K2Sr8Si3S5 (Fmm2): matching a target volume per atom by varying the pressure

The question was at which pressure the volume per atom of K2Sr8Si3S5 (Fmm2) reached 29.02 Å³, within 0.08 Å³. We answered it with r2SCAN calculations in VASP 6.6.1. The available settings were 0, 0.5, 1 and 1.5 GPa. No others could be used.

A first run at 0 GPa came out at 30.15 Å³. The current value was too high. The next step followed from the fact that pressure lowers the volume per atom. We chose 1 GPa. It gave 29.00 Å³. The target was 29.02 Å³, and this result fell within the tolerance. The search ended. By interpolation, exactly 29.02 Å³ corresponded to about 0.983 GPa.